Finding the biaxial strain in the (001) plane that gives HfTiSi2Ge2 (F222) a chosen density

The aim here is to find the biaxial strain in the (001) plane at which the density of HfTiSi2Ge2 (F222) reaches 7.45 g/cm³, to within 0.03 g/cm³. This was done with calculations using PBEsol in the unnamed code. For this part of the report, the only settings that could be modelled were -2.4, -1.2, 0, +1.2 and +2.4 %.

The search began with a run at 0 %, giving 7.59 g/cm³. It is known that stretching a crystal usually lowers its density. As the result up to this point was too high, this pointed towards +1.2 %, which gave 7.45 g/cm³. This lies close enough to the target of 7.45 g/cm³, and the search was therefore stopped after two runs.